Search among 13 films that contain silicon for a work function of 4.332 eV (tolerance 0.060 eV). Each candidate run separately, PBE in VASP. Mean nearest-neighbour distance for each candidate, from earlier calculations:

| candidate | crystal structure | film | mean nearest-neighbour distance (Å) |
|---|---|---|---|
| NiPdSi2(010) | – | 11 Å, Si at the surface | 2.3444 |
| CeFeSi(100) | P4/nmm | 6.1 Å | 2.4484 |
| PdRuSi4(11-20) | R-3m | 6.0 Å | 2.4181 |
| Si5SnC2(010) | Cm | 5.4 Å | 2.0191 |
| WMoSi4(100) | C2/m | 12.2 Å | 2.5778 |
| TiNiSi2(100) | Pmn2_1 | 5.7 Å | 2.4170 |
| HfNiSi2(100) | Pmn2_1 | 3.9 Å | 2.4105 |
| CoNiSiGe(010) | Pmc2_1 | 17.8 Å | 2.2949 |
| TaNbSi2(010) | Amm2 | 8.2 Å | 2.6008 |
| TiNbSi4(110) | F222 | 4.2 Å | 2.5019 |
| VSi2(0001) | P6_222 | 6.4 Å | 2.4913 |
| PtRuSiGe(001) | P2_1 | 14.7 Å | 2.5049 |
| La2Co2SiPb(100) | – | 8 Å, Pb at the surface | 2.5276 |

Guide for the search: in earlier results for films that contain silicon, work function mostly falls as mean nearest-neighbour distance rises, a larger mean nearest-neighbour distance going with a smaller work function.

First candidate: HfNiSi2(100). Work function: 4.416 eV. Above target. The next candidate, PdRuSi4(11-20), has a larger mean nearest-neighbour distance of 2.4181 Å and returns 4.640 eV. Against the heuristic: PdRuSi4(11-20) is further from the target. Mean nearest-neighbour distance is not all that counts. Continuing. With the result too high, we chose PtRuSiGe(001), whose mean nearest-neighbour distance of 2.5049 Å was larger. Its calculation gave 4.376 eV. This crystal fits. No further candidates checked.